The thickness of a film with (110) faces at which AlPd (CsCl type) reaches a set density of states near the Fermi level

This section looks for the thickness of a film with (110) faces that gives AlPd (CsCl type) a density of states near the Fermi level of 0.435 states/eV per atom, within 0.002 states/eV per atom. All runs use PBE in SIESTA. Calculations are available only at 4.3, 6.5, 8.6 and 10.8 Å.

The starting point is 8.6 Å. There the value is 0.387 states/eV per atom. The value so far is below the target. The direction of change is not yet known. A second run at 4.3 Å gives 0.436 states/eV per atom. The target of 0.435 states/eV per atom is reached within the tolerance. The search ends after two runs.